### On the share of As replaced by Sb required for a prescribed volume per atom of Al3GaAs3P (Pm)

Calculations with PET-OMAD-S in UPET are used to find the share of As replaced by Sb at which the volume per atom of Al3GaAs3P (Pm) is 25.9 Å³, within 0.3 Å³. Runs can be performed at 0, 33.3, 66.7 and 100 % and at no other settings.

The first run, at 33.3 %, gives 23.6 Å³. This is too low, and a single run does not show in which direction to move. A second run is therefore made at 100 %, giving 26.5 Å³.

The target lies between the results at 33.3 % and 100 %, so the next run is at 66.7 %, between the two. It gives 25.0 Å³. The target, 25.9 Å³, lies between the results for 66.7 % and 100 %, which are neighbouring settings, but neither result is within the tolerance. The closest is 100 %, with 26.5 Å³. A linear interpolation between the two results reaches the target at about 87 %.